Sought: a crystal among 11 crystals that contain platinum whose density is 18.954 g/cm³, within 0.400 g/cm³. The density is obtained with HISS in the unnamed code, for one candidate at a time.

Below, the mean atomic mass, already known for every candidate, is listed.

```
candidate,structure,mean atomic mass (u)
Cd8CuPt3,Pm-3m,129.01
Pt3Mo,I4/mmm,170.30
AgPt2,I4/mmm,166.01
AgPt3,I4/mmm,173.28
Nb2PtSi2,Immm,87.41
PtSb2,Pa-3,146.20
PdPt3Si8,C2/m,76.36
Ti4NiPt3Ge4,P-43m,93.83
Al2PtIr,Heusler,110.32
Pt3W,I4/mmm,192.27
CoPtO2,R-3m,71.50
```

For crystals that contain platinum, earlier results indicate that the mean atomic mass and the density mostly rise together. Candidates were therefore chosen on this basis.

First, Nb2PtSi2 is calculated, giving a density of 9.686 g/cm³. With the result too low, Pt3Mo is taken next, as its mean atomic mass of 170.30 u is higher. It gives 19.077 g/cm³. The target 18.954 g/cm³ is thereby met, so this crystal was taken as the one looked for.